# Finding the share of Au replaced by Ga that gives AuSn (NiAs type) a target lattice parameter c

Using UPET 0.3.1 at the PET-MAD-S 1.6 level, we searched for the share of Au replaced by Ga giving AuSn (NiAs type) a lattice parameter c of 5.539 Å, within 0.003 Å. The settings open to us are limited to 0, 6.25, 12.5 and 25 %.

The run at 0 % comes out at 5.606 Å.

Starting from an extreme setting gave a value above the target. That leaves only the settings on one side, and 6.25 % comes next, at 5.596 Å.

Right direction, not far enough: the run at 25 % yields 5.539 Å.

This is close enough to 5.539 Å, and the search ends after three runs.